At which pressure does the mean nearest-neighbour distance of MoSi2 (I4/mmm) reach 2.578 Å, within 0.002 Å? Calculations with MACE-MPA-0 in MACE answer this. Only the settings 0, 4, 8 and 12 GPa are available for a run, and the search stays within them.

The search begins at 0 GPa, which gives 2.610 Å. So far the value is too high. We know that pressure usually brings the atoms closer together. This points to 4 GPa as the next setting, and it yields 2.600 Å. From a straight line through the last two points, the target lies at about 12.8 GPa. The nearest setting, 12 GPa, gives 2.579 Å. The result falls within the tolerance, which completes the search.